This search determines the pressure that brings the mean nearest-neighbour distance of In5Sb2As2P (R3m) to 2.690 Å, within 0.002 Å. Calculations use SevenNet-0 and are performed in SevenNet. Runs are available only at the following settings: 0, 0.5, 1 and 2 GPa.

Starting at 0 GPa, the result is 2.699 Å. Because pressure usually brings the atoms closer together, and the value obtained so far is too high, the search moves to 0.5 GPa. This run gives 2.690 Å. The result agrees with the target of 2.690 Å within the tolerance. The search is complete after two runs.